**A crystal with the wanted density of states near the Fermi level among crystals of space group Pnma**

Question: which of 12 crystals of space group Pnma has a density of states near the Fermi level of 0.504 states/eV per atom, within 0.020 states/eV per atom? The density of states near the Fermi level is calculated for one candidate at a time, with PBE in Quantum ESPRESSO 7.5. Structures used here were first relaxed at the PBEsol level. Listed below is the mean atomic mass of every candidate, known in advance.

```
candidate  mean atomic mass (u)
PtSi                      111.6
MnP                        43.0
PdGe                       89.5
NiGe                       65.7
TiSi                       38.0
CrB                        31.4
IrSi                      110.2
CrP                        41.5
CoP                        45.0
ZrSi                       59.7
FeB                        33.3
NiSi                       43.4
```

For crystals of space group Pnma, earlier results link a higher mean atomic mass with a lower density of states near the Fermi level in most cases. Candidates are picked with this in mind.

Beginning with CrP gives 0.809 states/eV per atom.

Since the value is too high, a crystal with a higher mean atomic mass is chosen next. This is NiGe, with 65.7 u, and it gives 0.299 states/eV per atom.

The last two results, joined by a straight line, point to a mean atomic mass of about 56.0 u. Taking ZrSi, at 59.7 u, gives 0.267 states/eV per atom.

The rule of thumb fails for ZrSi: its result lies further off. The mean atomic mass is only a rough guide. To bring the value up, MnP is chosen (mean atomic mass 43.0 u, lower). Result: 1.046 states/eV per atom.

On a linear estimate, the required mean atomic mass is about 54.6 u. The nearest remaining crystal, CoP with 45.0 u, gives 0.518 states/eV per atom.

The value for CoP, 0.518 states/eV per atom, meets the target.